The aim here is to find the strain along [010] under uniaxial stress at which the band gap of HfSnS3O (Cm) reaches 1.36 eV, within 0.01 eV. This is done with calculations using HSE06@PBE in GPAW. Before these calculations, the crystal structures were relaxed with r2SCAN, which is another method. Calculations can only be carried out at the following settings: 0, +1.2, +2.4 and +3.6 %.

The value at 0 %, the first setting tried, is 1.31 eV. Since the first result was too low and it came from the setting at the very end of the range, the search had to move in the only direction left. This led to +2.4 %, which gave 1.41 eV.

A straight line through the last two runs reaches the target at about +1.2 %. The nearest setting available is +1.2 %, which gives 1.36 eV. This meets the target of 1.36 eV within the tolerance, and the search ends.

The following table gathers every run from this section, listed in the order they were made.

```
strain (%)  band gap (eV)
0                    1.31
2.4                  1.41
1.2                  1.36
```